This entry records the search for the biaxial strain in the (0001) plane at which the in-plane stress of LiNbO2 (P6_3/mmc) reaches -5.23 GPa, within 0.50 GPa. Each run is a PBE calculation performed in VASP 6.6.1. Calculations are available only at the following settings: -1, -0.5, +0.5 and +1 %.

A first calculation at -0.5 % returns -2.63 GPa. So far the result is too high. It is known that more stretching needs more tensile stress. The search therefore moves to -1 %, which yields -5.35 GPa. With this result inside the tolerance, the search is complete after two runs. If the runs are interpolated, a value of precisely -5.23 GPa corresponds to a setting of approximately -0.978 %.